The target is a band gap of 0.5 eV, within 0.1 eV, among 8 crystals that contain tellurium. We evaluate the candidates singly with revPBE+D3 in SIESTA. Each candidate already has a calculated volume per atom, shown in the table.

| candidate | volume per atom (Å³) |
|---|---|
| ZnBe2CdTeSe3 (Cm) | 22.138 |
| Zn3Hg2Te4Se (Imm2) | 29.312 |
| ZnBe2CdTe2Se2 (Cm) | 23.435 |
| ZnCdTe2 (P-4m2) | 31.886 |
| MgCd2Te2Se (P3m1) | 32.036 |
| BiSbTe2S (R3m) | 31.098 |
| MgHg2Te2Se (P3m1) | 32.312 |
| Ga2TeSe (R3m) | 28.653 |

Earlier results for crystals that contain tellurium show that those with a larger volume per atom mostly have a smaller band gap. This guides the choice of candidates. We begin with MgHg2Te2Se, which gives 0.0 eV. The value falls short, so we move to Zn3Hg2Te4Se, with a smaller volume per atom of 29.312 Å³. It returns 0.6 eV. It is the crystal the search is after, so no further candidate is checked.